Task: find the pressure at which the basal-plane product of resistivity and mean free path of MoP (WC type) reaches 12.457 ×10⁻¹⁶ Ω m², within 0.030 ×10⁻¹⁶ Ω m². Calculations use r2SCAN in the unnamed plane-wave code. We can run at 0, 4, 8 and 16 GPa and at no other setting.

Start at 0 GPa. Result: 13.081 ×10⁻¹⁶ Ω m². The first run used a setting at the end of the range. Its result was too high. Only settings on one side remain. The next run uses 4 GPa. It gives 12.915 ×10⁻¹⁶ Ω m². A straight line through the last two runs reaches the target at about 15.0 GPa. The nearest available setting is 16 GPa. It gives 12.443 ×10⁻¹⁶ Ω m². This falls within the tolerance, and the search is done.